Consider 13 crystals that contain silicon. Using PBEsol in Quantum ESPRESSO 7.5, we calculate the mean nearest-neighbour distance candidate by candidate until one reaches 2.791 Å within 0.030 Å. Before any calculation, the mean atomic mass of all candidates is known. It is listed below.

<table>
<tr><th>candidate</th><th>mean atomic mass (u)</th></tr>
<tr><td>Ba6SiGeO10 (I-42m)</td><td>60</td></tr>
<tr><td>CuAu3Pd2Si3Sb (Pm)</td><td>107</td></tr>
<tr><td>NbSiCN (R3m)</td><td>37</td></tr>
<tr><td>Mg2SiGeP4 (I-4)</td><td>34</td></tr>
<tr><td>Zr2Ni2Si3Ge (Pm)</td><td>57</td></tr>
<tr><td>BaSrCd4Si4 (Cm)</td><td>79</td></tr>
<tr><td>TiMoSi2Ge2 (C2)</td><td>58</td></tr>
<tr><td>NbSi3Ge2C2 (P3m1)</td><td>43</td></tr>
<tr><td>Nb2VRu3Si3 (Amm2)</td><td>69</td></tr>
<tr><td>Ru3SiGe4 (P3m1)</td><td>78</td></tr>
<tr><td>Ti3Nb3Si4 (Amm2)</td><td>53</td></tr>
<tr><td>ZrSiTe (P4/nmm)</td><td>82</td></tr>
<tr><td>Zr2TiSiO8 (Cmm2)</td><td>32</td></tr>
</table>

Earlier results give a useful hint here. For crystals that contain silicon, a higher mean atomic mass mostly goes together with a larger mean nearest-neighbour distance, so we can use the mean atomic mass of each candidate to guide the choice. The first candidate is Zr2Ni2Si3Ge, and its mean nearest-neighbour distance comes out as 2.443 Å. That falls short, so we pick a candidate with a higher mean atomic mass, namely ZrSiTe (82 u), which yields 2.778 Å. The result meets the condition, so this is the crystal sought, found after two runs.